### HfTe2 (CdI2 type): reaching a target Fermi velocity by varying the pressure

For HfTe2 (CdI2 type), the task is to find the pressure at which the Fermi velocity comes to 4.143 ×10⁵ m/s, give or take 0.030 ×10⁵ m/s. The runs were done with rMS-RPBEl in VASP. The structures were not relaxed with the same method. That step had been done with r2SCAN+D3(BJ) beforehand. Since the calculations can only be done at 0, 0.5, 1 and 1.5 GPa, the question really comes down to which of these settings gets closest.

At 1.5 GPa, the starting point, the result is 4.669 ×10⁵ m/s. Starting at an extreme setting has a useful consequence here: the value was too high, so every remaining candidate lies on the same side. The next run used 1 GPa and returned 4.485 ×10⁵ m/s. If the value changed linearly, the target would be reached near 0.07 GPa. So the next run is at 0 GPa, the nearest setting available, giving 4.153 ×10⁵ m/s. This is close enough to the target of 4.143 ×10⁵ m/s, and the search ends after three runs.